**Finding a crystal with a set band gap among crystals that contain magnesium**

We search 17 crystals that contain magnesium for a band gap of 1.22 eV, within 0.20 eV, running HSE06@PBE in GPAW for one candidate at a time. The geometries were taken from an earlier relaxation with PBEsol.

The mean atomic masses of all candidates are available beforehand and listed here:

```json
[
  {"candidate": "Mg3CdTe4 (Amm2)", "mean atomic mass (u)": 86.97},
  {"candidate": "Mg6WTeO12 (R-3)", "mean atomic mass (u)": 32.46},
  {"candidate": "MgZn7S8 (Pm)", "mean atomic mass (u)": 46.15},
  {"candidate": "MgCdSnO3 (P3m1)", "mean atomic mass (u)": 50.57},
  {"candidate": "Mg3CdSe4 (Amm2)", "mean atomic mass (u)": 62.65},
  {"candidate": "MgO2 (R-3m)", "mean atomic mass (u)": 18.77},
  {"candidate": "MgZn3Hg2Te6 (Cm)", "mean atomic mass (u)": 115.60},
  {"candidate": "Mg3ZnSeS3 (Amm2)", "mean atomic mass (u)": 39.18},
  {"candidate": "Mg3ZnO4 (Pmm2)", "mean atomic mass (u)": 25.29},
  {"candidate": "MgBe3O4 (Pm)", "mean atomic mass (u)": 14.42},
  {"candidate": "Mg3ZnSi4N8 (P1)", "mean atomic mass (u)": 22.67},
  {"candidate": "Mg3CdH5F3 (Amm2)", "mean atomic mass (u)": 20.61},
  {"candidate": "Mg2ZnO3 (I4/mmm)", "mean atomic mass (u)": 27.00},
  {"candidate": "MgSe (zinc blende)", "mean atomic mass (u)": 51.64},
  {"candidate": "MgAgPO4 (Cmcm)", "mean atomic mass (u)": 32.45},
  {"candidate": "Mg3SeS2 (P31m)", "mean atomic mass (u)": 36.00},
  {"candidate": "MgZnSi2As4 (I-4)", "mean atomic mass (u)": 55.69}
]
```

The choice is guided by earlier results for crystals that contain magnesium, where a higher mean atomic mass mostly went along with a smaller band gap.

The first candidate is MgAgPO4, with a band gap of 3.68 eV. The value is above the target. A higher mean atomic mass is therefore sought, and Mg3CdSe4 (62.65 u) is calculated next, giving 2.79 eV. That result is too high, so a crystal with a higher mean atomic mass comes next: Mg3CdTe4, whose mean atomic mass is 86.97 u. It gives 2.56 eV. The last value is too high. A higher mean atomic mass points to MgZn3Hg2Te6, at 115.60 u, which gives 1.23 eV. That matches the target within the tolerance. This crystal is the one we were looking for.